The question here is at which pressure the volume per atom of Ga3AlAs4 (P-43m) reaches 22.044 Å³, within 0.090 Å³. Calculations with PBE in CP2K are used to answer it. Runs are possible at 0, 2, 4 and 6 GPa and at no other setting.

The first run, at 0 GPa, gives 23.908 Å³. The value so far is too high. Since pressure lowers the volume per atom, the next run moves to 4 GPa, which gives 22.593 Å³. A straight line through the last two runs reaches the target at about 5.7 GPa. The nearest available setting is 6 GPa, which gives 22.061 Å³. With this result inside the tolerance, the search for 22.044 Å³ is complete after three runs.

The following table gives each run in turn, in the same order as the calculations were done.

| pressure (GPa) | volume per atom (Å³) |
|---|---|
| 0 | 23.908 |
| 4 | 22.593 |
| 6 | 22.061 |